The question is which share of Te replaced by Se gives GeSn2Te4 (C2/m) a lattice parameter c of 6.948 Å, to within 0.020 Å. I answered it with PBEsol calculations in the unnamed plane-wave code. Runs are only available at 0, 25, 50, 75 and 100 %.

I started at 25 % and got 7.161 Å.
Too high, but one run can't show which way to move. A second run at 75 %: 6.956 Å.
This is within the tolerance, and the search is done.